This search looks for the share of F replaced by Br at which the volume per atom of NaF (rock salt) comes to 13.12 Å³, within 0.70 Å³. Each run uses PBE in SIESTA. Only the values 0, 25, 50, 75 and 100 % can be sampled in the calculations.

The starting point is 100 %. It gives 27.62 Å³. Run one used the outermost setting, and the value came out too high. The remaining settings are all on one side. The search moved to 75 %. This run gave 24.82 Å³. The step went the right way. Going further, to 50 %, gives 21.62 Å³. The last step went the right way but not far enough. The next run is at 25 %, further on, and gives 17.84 Å³. The value moved toward the target but did not reach it. The next run goes further, to 0 %. It gives 13.12 Å³. This meets the target of 13.12 Å³ within the tolerance. The search ends.

For reference, every run is listed below in the order it was made.

| share replaced (%) | volume per atom (Å³) |
|---|---|
| 100 | 27.62 |
| 75 | 24.82 |
| 50 | 21.62 |
| 25 | 17.84 |
| 0 | 13.12 |